We search for the biaxial strain in the (0001) plane that brings the mean nearest-neighbour distance of RbLaAsCl (R3m) to 3.116 Å. The tolerance is 0.001 Å. All runs use SevenNet-0 in SevenNet 0.13.0. The settings available for runs are -1, -0.5, 0, +0.5 and +1 %, and no others.

A run at 0 % comes first. It gives 3.123 Å. So far the result is too high. Since stretching a crystal usually moves its atoms apart, the next run uses -0.5 %. The result is 3.118 Å.

The value moved toward the target but did not reach it. A run further on, at -1 %, gives 3.113 Å. The search ends without a match. Settings -1 % and -0.5 % are neighbours, and 3.116 Å falls between their results. Neither lies within the tolerance. Closest is -0.5 %, which gives 3.118 Å. Interpolating between the two results gives about -0.70 %.